# Finding the pressure that gives CrNiSe2 (P-3m1) a set volume per atom

Which pressure gives CrNiSe2 (P-3m1) a volume per atom of 15.2 Å³, within 0.1 Å³? Each run is a PBEsol calculation in the unnamed code. Runs are limited to 0, 2.5, 5 and 7.5 GPa.

Starting at 5 GPa, the result is 14.9 Å³. So far the result is too low. Because pressure lowers the volume per atom, the search moves to 0 GPa. The result there is 15.5 Å³. From a linear estimate, the target lies at about 2.5 GPa. Running the nearest setting, 2.5 GPa: 15.2 Å³. This meets the target within the tolerance, and no further runs are needed.